### Searching crystals of two elements for a chosen volume per atom

Question: which of 13 crystals of two elements has a volume per atom of 29.7 Å³, within 0.8 Å³? We calculate the volume per atom one candidate at a time, using PBE in the unnamed plane-wave code. Known values of mean atomic mass for the candidates:

| candidate | structure | mean atomic mass (u) |
|---|---|---|
| Co2Si | I4/mmm | 48.65 |
| TaI | R-3m | 153.93 |
| Lu2Se3 | P-3m1 | 117.37 |
| Pd3F7 | Cmmm | 45.22 |
| Ni4Cu | P6_3/mmc | 59.66 |
| BC | Ima2 | 11.41 |
| Na2Nb | I4/mcm | 46.30 |
| CoSn | P6/mmm | 88.82 |
| Pt2Ru | P6/mmm | 163.74 |
| Al4Cl | P-43m | 28.68 |
| MgH | P4/mmm | 12.66 |
| PtGe | CsCl type | 133.86 |
| RbOs | P6/mmm | 137.85 |

We pick candidates using earlier results for crystals of two elements. In that group, mean atomic masses and volumes per atom mostly rise together.

The search begins with Pd3F7, which gives 16.1 Å³.

This is too low. So we pick a crystal with a higher mean atomic mass: RbOs, at 137.85 u. It gives 32.7 Å³.

A straight line through the last two results puts the target at a mean atomic mass of about 121.11 u. Of the remaining candidates, Lu2Se3 comes nearest (117.37 u). It gives 30.1 Å³.

This is the crystal the search was after. It took three runs to find it.